Aim: find the pressure at which Pr2CuO4 (I4/mmm) has a mean nearest-neighbour distance of 2.1844 Å, within 0.0020 Å, using PET-OMat-S in UPET. We can run at 0, 2.5, 5, 7.5 and 10 GPa only.

The search starts at 0 GPa, which gives 2.2037 Å.

Pressure usually brings the atoms closer together. With the current value too high, the next setting is 5 GPa, which yields 2.1832 Å. The result is within tolerance, which ends the search after two runs.